This search looks for the pressure at which NbN (NiAs type) reaches a lattice parameter a of 2.9843 Å, within 0.0020 Å. I ran the calculations with revPBE in SIESTA. In this setup, runs are possible only at 0, 4, 8 and 12 GPa.

At 0 GPa, the first result was 2.9964 Å.

At this point the result is too high. I know that pressure usually shortens the lattice parameters, so the next setting to try is 8 GPa. It gave 2.9726 Å.

The linear estimate from the two latest runs is 4.1 GPa. Taking the nearest setting, 4 GPa, I obtained 2.9839 Å.

The result lies within the tolerance of the target, so no further runs are needed.